This protocol describes a search for the biaxial strain in the (100) plane at which the volume per atom of Ta2NbN3 (Pmc2_1) equals 11.909 Å³ within 0.010 Å³. All runs use PET-OMat-S in UPET. Each run must use one of the settings 0, +0.5, +1 and +1.5 %. Other settings are not available.

Run 1 is made at 0 %. Result: 11.645 Å³. Known from physics: stretching a crystal usually gives it more volume. With the current value too low, the search moves to +1 % and obtains 11.816 Å³. Drawing a straight line through the last two results, we expect the target near +1.54 %. The closest setting we can use is +1.5 %. It gives 11.904 Å³. That is close enough to the target, and no further run is needed.